### Matching a wanted Fermi velocity among crystals of the CdI2 type that contain cobalt

The search covers 8 crystals of the CdI2 type that contain cobalt. The goal is a Fermi velocity of 2.88 ×10⁵ m/s, within 0.04 ×10⁵ m/s. One by one, candidates get a PBEsol calculation in SIESTA 5.4.2.

One property is known from the start: the mean atomic mass. The table lists it for every candidate.

| candidate | mean atomic mass (u) |
|---|---|
| Co2Pt | 104.3 |
| VCo2 | 56.3 |
| MnCo2 | 57.6 |
| Co2Cu | 60.5 |
| NbCo2 | 70.3 |
| Co2Ni | 58.9 |
| Co2Pd | 74.8 |
| Co2Rh | 73.6 |

Earlier results for crystals of the CdI2 type that contain cobalt show a pattern. Those with a higher mean atomic mass mostly have a higher Fermi velocity. This guides the choice of the next candidate.

The first candidate is Co2Cu. Its Fermi velocity comes out at 3.65 ×10⁵ m/s. That is too high. So the next crystal should have a lower mean atomic mass. We pick VCo2, with 56.3 u. It gives 2.68 ×10⁵ m/s. A straight line through the last two results puts the target at a mean atomic mass of about 57.2 u. Of the crystals left, MnCo2 comes closest, at 57.6 u. It gives 2.86 ×10⁵ m/s. This is the crystal the search was looking for.